## Screening crystals that contain magnesium for a given minimum direct gap

The minimum direct gap of 14 crystals that contain magnesium is calculated one candidate after another with LDA in CP2K 2026.2, until one is within 0.10 eV of 2.73 eV. The geometries were taken from earlier relaxations with PBE.

Known values of mean atomic mass for each candidate are given in the table.

```
candidate          mean atomic mass (u)
MgZnAl4O8 (F-43m)                    23
Mg2AlGaIn2O8 (Pm)                    36
MgTi2O5 (Cmcm)                       25
MgZn2CdO4 (P3m1)                     41
Mg5ZnSe6 (R3)                        55
MgZnO2 (R3m)                         30
MgZn4Se4S (R3m)                      63
MgO (P6_3mc)                         20
MgZnO2 (I4_1/amd)                    30
MgCdSe2 (P3m1)                       74
MgZn3O4 (I-42m)                      36
Mg3Zn2CdO6 (P3m1)                    34
MgZn4O5 (R3m)                        37
MgZn2CdO4 (Cm)                       41
```

For crystals that contain magnesium, earlier results indicate that the minimum direct gap is mostly smaller when the mean atomic mass is higher. This rule guided the next choice.

1. For the first candidate, Mg5ZnSe6, the result is 1.91 eV.
2. The value is under the target. Next is MgZn2CdO4 (P3m1), whose mean atomic mass is lower, at 41 u. The result is 0.31 eV.
3. This result for MgZn2CdO4 (P3m1) does not follow the rule of thumb, as it is further from the target. Other factors besides mean atomic mass must matter. Because the result is too low, MgZnAl4O8 is calculated next, as its mean atomic mass of 23 u is lower. It gives 4.17 eV.
4. Too high a value calls for a higher mean atomic mass. The next candidate, MgZn4O5 with 37 u, gives 0.80 eV.
5. The value is below the target, and MgTi2O5, with a lower mean atomic mass of 25 u, is tried next. It gives 2.78 eV.

MgTi2O5 gives 2.78 eV and meets the target after five runs.